### Search among crystals of space group R-3m for a target Young's modulus

Here, 13 crystals of space group R-3m are candidates, and the task is to find one whose Young's modulus is 326.25 GPa, within 10.00 GPa. Young's modulus is calculated for each in turn with PET-MAD-S 1.6 in UPET 0.3.1. Earlier calculations give the mean nearest-neighbour distance for each candidate, as listed below.

| candidate | mean nearest-neighbour distance (Å) |
|---|---|
| Si3Ge3N8 | 1.831 |
| Cs2Rb2PCl | 3.442 |
| NaLi4F5 | 2.051 |
| MoSn3S8 | 2.496 |
| ZnSnSe2 | 2.769 |
| LiAgCl2 | 2.639 |
| Tl2BrCl | 3.253 |
| YScIn2N4 | 2.318 |
| Y2Sc2Al3N7 | 2.189 |
| Ta3NbC4 | 2.229 |
| Pb2SeS | 3.023 |
| InCuO2 | 1.919 |
| CsRbF2 | 2.878 |

Among crystals of space group R-3m, a larger mean nearest-neighbour distance has mostly gone with a lower Young's modulus in earlier results. The search uses this as a guide.

The first candidate is Pb2SeS, with a Young's modulus of 63.82 GPa.

Too low. Next comes Y2Sc2Al3N7, whose mean nearest-neighbour distance is smaller at 2.189 Å, and it gives 323.50 GPa.

That value lies within the tolerance, and the search among crystals ends here after two runs.